This search looks for the shear strain between [010] and [001] that brings the mean nearest-neighbour distance of ZnCd2Te2Se (Imm2) to 2.611 Å within 0.001 Å. All runs use LDA in the unnamed code. Only the settings 0, +2.25, +4.5 and +6.75 % were available for the runs.

Starting at 0 %, the calculation gives 2.615 Å.

A value above the target came from the very first run, which used an extreme setting. Only the settings on the opposite side are left, and +4.5 % is tried next, giving 2.609 Å.

The last two runs, joined by a straight line, point to about +3.0 %. The run is made at +2.25 %, the nearest available setting, with a result of 2.612 Å.

That result lies close enough to 2.611 Å, so no further run is needed.